This section looks for the biaxial strain in the (111) plane at which the volume per atom of MgO (rock salt) comes to 9.049 Å³ (to within 0.020 Å³). The calculations use rigid-ion Morse in LAMMPS. The choice of settings is limited to -3.6, -2.4, -1.2 and 0 %, and no further values can be calculated.

We begin at 0 %, which gives 9.530 Å³. The current value is too high. It is known that stretching a crystal usually gives it more volume, so the appropriate next step is −1.2 %, for which the value is 9.373 Å³. Drawing a straight line through the last two results, we expect the target at about −3.7 %. The nearest setting we can use is −3.6 %. It gives 9.058 Å³. That is close enough to the target to count, and the search ends here.